## Finding the right strain along [001] under uniaxial stress for a target minimum direct gap of SnSiO4 (I4_1md)

We want to find the strain along [001] under uniaxial stress at which SnSiO4 (I4_1md) has a minimum direct gap of 2.06 eV, to within 0.01 eV. The calculations use PBE in VASP. Only the settings -0.5, 0, +0.5 and +1 % can actually be computed here.

At 0 %, the first result is 2.11 eV. Too high so far. A second run at +0.5 %, to learn the direction, gives 2.06 eV. That is within the tolerance, so the search ends here after two runs.